Task: find the pressure at which the effective hole mass of Al2O3 (C2/m) reaches 3.77 mₑ, within 0.03 mₑ. Calculations with PBEsol in VASP 6.6.1 answer this. The available settings are limited to 0, 5, 7.5 and 10 GPa. No other values can be run.

Run 1 is at 0 GPa: 4.06 mₑ.

The first run already used a setting at the end of the range, and its value came out too high. That leaves only the settings on one side of it, so the next run uses 7.5 GPa. It gives 3.57 mₑ.

A straight line through the last two runs reaches the target near 4.4 GPa. The nearest available setting, 5 GPa, gives 3.76 mₑ.

This is close enough to 3.77 mₑ. The search is complete.